**Screening crystals of space group P3m1 that contain nitrogen for a chosen Drude plasma energy**

Out of 14 crystals of space group P3m1 that contain nitrogen, we wanted the one whose Drude plasma energy is 7.139 eV, give or take 0.100 eV. Each candidate was calculated in turn with r2SCAN, using the unnamed code. Previous calculations provide the Fermi velocity of all candidates, as follows:

```
candidate	mean Fermi velocity (×10⁵ m/s)
ZrMoN	5.7
TiRuCN	3.3
AlMoN2	2.4
HfRuN	3.7
TaMoN	5.8
TiVCN	3.4
ZrHfCN	5.6
TaNbN	6.3
AlWCN	4.1
TaWN	6.3
ZrNbN	4.1
HfWCN	3.6
HfWN	6.5
HfMoN	5.8
```

For crystals of space group P3m1 that contain nitrogen, earlier results suggest a trend: the Fermi velocity and the Drude plasma energy tend to rise together, so those with a higher Fermi velocity mostly have a higher Drude plasma energy. This guides which one to pick.

The search begins with TaMoN. Its Drude plasma energy is 6.754 eV. The value is too low. Going to a higher Fermi velocity leads to TaWN at 6.3 ×10⁵ m/s, which gives 7.202 eV. That is close enough to 7.139 eV, so the search stops with this crystal.